## Setting the density of K4AgAuSbAs (Cm) by variation of biaxial strain in the (001) plane

Target for this series: a density of 4.337 g/cm³ for K4AgAuSbAs (Cm), within 0.006 g/cm³, by adjusting the biaxial strain in the (001) plane. Calculations are done with PBEsol in VASP. Only the settings -0.75, 0, +0.75 and +1.5 % were available for the calculations.

The first run, at 0 %, gave 4.416 g/cm³. Since the value so far is too high and stretching a crystal usually lowers its density, the search continued with +1.5 %. This run gave 4.341 g/cm³. The result agrees with the target of 4.337 g/cm³ within the tolerance, so no further runs are needed. The search took two runs.